Among 9 crystals that contain potassium, we look for one with an effective electron mass of 0.10 mₑ within 0.01 mₑ, calculating candidates one at a time with PBEsol in GPAW 26.7.0. Values of band gap for all candidates, taken from earlier calculations, are as follows.

| candidate | band gap (eV) |
|---|---|
| K4HI3 (P4/mmm) | 3.1 |
| K2SnCl6 (Fm-3m) | 2.3 |
| K2AlInTe4 (I-42m) | 1.2 |
| KLuS2 (R-3m) | 2.1 |
| K5NaSb2 (P3m1) | 0.4 |
| K2TaSbO6 (P4/mmm) | 0.7 |
| K9Te3HF2 (P-3m1) | 2.8 |
| K2SnBr6 (Fm-3m) | 1.0 |
| K5AuAsP (P6_3mc) | 0.5 |

Previous results for crystals that contain potassium link a larger band gap mostly to a larger effective electron mass, and the choice is based on this. K2AlInTe4 comes first and gives 0.31 mₑ. Being too high, the result calls for a smaller band gap. K5NaSb2, with 0.4 eV, gives 0.10 mₑ. This is the crystal sought, and the search ends.